Finding a crystal with a set work function among sheets that contain tantalum

My aim is a crystal among 14 sheets that contain tantalum with a work function of 4.93 eV, give or take 0.04 eV. I run PBEsol calculations in VASP for one candidate after another.

Before choosing, I collected the mean nearest-neighbour distance of each candidate from earlier calculations, as shown in the following table.

```
candidate	mean nearest-neighbour distance (Å)
Hf3TaSe8	2.62
TaSnSeS3	2.50
Ta3NbAl4Te16	2.76
TaNb3Se8	2.58
TaVSe2S2	2.42
TaMoSe4	2.54
TaCrS4	2.37
TaNbAl2Te8	2.76
TaNbTe4	2.77
TaMoTe4	2.73
Ta4Se5S3	2.50
Ta2WS6	2.42
Ta2NiS4	2.41
TaMoS4	2.41
```

Among sheets that contain tantalum, earlier results show that a larger mean nearest-neighbour distance mostly goes with a smaller work function. I let this guide which candidate to try.

1. Starting with Hf3TaSe8, I get 4.99 eV for the work function.
2. The value is above the target. I therefore chose TaMoTe4, with its larger mean nearest-neighbour distance of 2.73 Å, and got 5.00 eV.
3. For TaMoTe4 the value moved the wrong way, contrary to what the rule of thumb suggests. So the mean nearest-neighbour distance does not decide everything, and I carry on. Since the result is too high, I moved to Ta3NbAl4Te16, whose mean nearest-neighbour distance is larger at 2.76 Å. The result is 4.91 eV.

This crystal is the one that matches the target of 4.93 eV, so the search is complete.